The question here is which of 13 crystals of space group P3m1 has an elastic constant C11 of 218.69 GPa, within 10.00 GPa. The elastic constant C11 is calculated with PBEsol in the unnamed code, for one candidate at a time.

The table below gives the volume per atom of every candidate, taken from earlier calculations.

| candidate | volume per atom (Å³) |
|---|---|
| TaMoCS | 12.576 |
| Cd6TeSe5 | 29.096 |
| Cd4Hg2SeS5 | 25.459 |
| Cu2RhIr | 12.819 |
| Hg6TeSeS4 | 27.339 |
| MgCd5Se3S3 | 26.012 |
| MgZnHgO3 | 13.356 |
| MgZn2O3 | 11.815 |
| Ga6AsPN4 | 14.290 |
| TaVN | 11.808 |
| HfAl2W3C2 | 13.723 |
| Al2CuAg | 14.966 |
| YSc3Al4In4N12 | 10.963 |

Earlier results for crystals of space group P3m1 show that those with a larger volume per atom mostly have a lower elastic constant C11. This guides the choice among the candidates.

The first candidate is Al2CuAg, whose elastic constant C11 comes out as 146.84 GPa.

To raise the result, a crystal with a smaller volume per atom is chosen, namely TaVN at 11.808 Å³, and it yields 487.17 GPa.

A straight line through the last two results puts the target at a volume per atom of about 14.299 Å³. Of the candidates left, Ga6AsPN4 comes nearest, with 14.290 Å³, and it gives 213.98 GPa.

With this value inside the tolerance, the crystal in question has been found.